For Cu2O (Pn-3m), the question is which thickness of a film with (111) faces yields a minimum direct gap of 0.51 eV within 0.02 eV. Calculations with PBEsol, carried out in GPAW 26.7.0, provide the answer. Calculations are available only at the following settings: 4.9, 7.3, 9.8 and 12.2 Å.

At 4.9 Å, the initial run returns 0.82 eV. Starting from an end setting, the search obtained a value above the target, so only settings on the opposite side remain under consideration. Of these, 7.3 Å is taken next and gives 0.61 eV. The change was in the right direction but too small, so we go on to 12.2 Å and obtain 0.51 eV. That result is close enough to the target, so no further runs are needed. In total the search took three runs.